Using Quantum ESPRESSO with PBE+D3(BJ), a series of runs is made to locate the biaxial strain in the (0001) plane at which the density of HgPbTeSe (P6_3mc) matches 7.12 g/cm³ to within 0.01 g/cm³. Runs may be carried out at 0, +0.8, +1.6 and +2.4 %, and at no other settings.

At 0 %, the starting point, the result is 7.26 g/cm³. It is known that stretching a crystal usually lowers its density. With the present value too high, the search therefore moves to +1.6 %, which returns 7.13 g/cm³. This falls within tolerance, so the search is complete after two runs.